Selection among crystals that contain yttrium by formation energy

A crystal with a formation energy of −0.99 eV/atom within 0.10 eV/atom is sought among 15 crystals that contain yttrium. The calculations, performed one candidate at a time, employ r2SCAN in the unnamed code. Earlier calculations provide the volume per atom for every candidate, as summarised in the following table.

```
candidate         volume per atom (Å³)
YScAsTe (Cm)                      25.0
Y3GaN4 (P-43m)                    16.4
Y2ScAlN4 (R3m)                    12.2
LuYO3 (Cm)                        13.4
YGaO3 (P6_3cm)                    12.3
Y3Sc4N7 (R-3m)                    12.8
YScSi2O7 (C2)                     12.2
Y2ScInN4 (Cm)                     13.4
Y2Ga9InN12 (P1)                   12.7
YSc3InN5 (I4mm)                   12.4
Y4Sb2Te3 (P-43m)                  41.1
Y2NiO4 (I4/mmm)                   11.9
Y3Sc2InN6 (P3m1)                  13.2
YScAlN3 (Cc)                      13.7
Y3ZnN (Pm-3m)                     21.6
```

Among crystals that contain yttrium, previous calculations indicate that a larger volume per atom generally accompanies a higher formation energy, and the selection is made accordingly. We begin with Y2ScInN4, for which the formation energy comes out as −1.47 eV/atom. This result is too low, so a crystal with a larger volume per atom is chosen next: Y3GaN4, with a volume per atom of 16.4 Å³. It gives −1.28 eV/atom. A linear estimate from the two most recent results suggests a volume per atom of approximately 21.0 Å³. The nearest remaining candidate is Y3ZnN, with 21.6 Å³, which yields −0.95 eV/atom. This crystal is therefore the one sought, and the search ends after three runs.